This section looks for the biaxial strain in the (0001) plane at which the volume per atom of Si3GeO8 (P321) comes to 16.587 Å³ (to within 0.060 Å³). The calculations use PBEsol in VASP 6.6.1. The choice of settings is limited to -2, -1, 0, +1 and +2 %, and no further values can be calculated.

The first run, at 0 %, gives 16.311 Å³. The current value is too low. It is known that stretching a crystal usually gives it more volume, so the appropriate next step is +2 %, for which the value is 16.901 Å³.

A linear estimate from the last two runs puts the target at roughly +0.9 %. We therefore run at +1 %, the closest available setting, and obtain 16.609 Å³. This is within the tolerance of the target, and the search is complete.

For reference, the runs are gathered below in the sequence in which they were performed.

```
strain (%)	volume per atom (Å³)
0	16.311
2	16.901
1	16.609
```